**The biaxial strain in the (0001) plane that gives LaYAlGaO6 (R3) a chosen mean nearest-neighbour distance**

The task is to find a biaxial strain in the (0001) plane for LaYAlGaO6 (R3). At that biaxial strain in the (0001) plane, the mean nearest-neighbour distance should be 2.0307 Å, within 0.0030 Å. Calculations with SevenNet-0+D3(BJ) in SevenNet answer this. The settings at which a calculation may be performed are restricted to -3, -1.5, 0, +1.5 and +3 %.

The first result is 1.9969 Å. It comes from the run at 0 %. So far the result was too low. It is known that stretching a crystal usually moves its atoms apart. That pointed to +1.5 % as the next setting. The run gave 2.0135 Å.

A linear estimate from the last two runs points to about +3.1 %. The run at +3 % is the nearest possible. Its value is 2.0309 Å. This is within the tolerance. The search ends here.